For ZnSe (zinc blende), I searched for the share of Se replaced by S that brings the bulk modulus to 79 GPa ± 1 GPa. All runs used PBEsol in VASP. Only the settings 0, 25, 50, 75 and 100 % are open to me for calculations.

Starting point: 50 %, result 72 GPa. With the value too low and only one run done, I chose 25 % as a probe. It gave 68 GPa. The linear estimate from the two latest runs is 94 %. Taking the nearest setting, 100 %, I obtained 79 GPa. The result lies within the tolerance of the target, so no further runs are needed.